The search covers 12 crystals of three elements, with a target effective hole mass of 2.50 mₑ and a tolerance of 0.09 mₑ. Calculations are made with LDA in VASP, one candidate at a time. Relaxation of the crystal structures had been carried out with PBEsol in advance.

The table below lists the minimum direct gap of every candidate, as obtained in earlier calculations.

```
candidate          minimum direct gap (eV)
Al5BP6 (Cm)                          1.399
GeSO3 (P2_1/m)                       3.177
La2Ti2O7 (Fd-3m)                     2.822
ScAlO3 (Cm)                          4.189
Cs4ZnCl6 (Im-3m)                     3.802
ZnSnO3 (R32)                         1.254
Hf3Ge3N8 (R3)                        1.373
Ba3Sc2O6 (I4/mmm)                    1.919
Cd5Te4Se (I-4)                       0.495
SnC2O6 (C2)                          3.209
Zn3HgTe4 (Cm)                        0.512
ZnCd3Te4 (P3m1)                      0.584
```

The choice is guided by a trend seen in earlier results for crystals of three elements: the minimum direct gap and the effective hole mass mostly rise together.

An effective hole mass of 1.55 mₑ is obtained for GeSO3, the first candidate. This is too low, so a crystal with a larger minimum direct gap is taken next: ScAlO3, with 4.189 eV. It gives 3.21 mₑ. A straight line through the last two points meets the target at a minimum direct gap of about 3.756 eV. The nearest remaining crystal is Cs4ZnCl6 (3.802 eV), which gives 2.48 mₑ. The search among the crystals ends here, since this one fulfils the condition.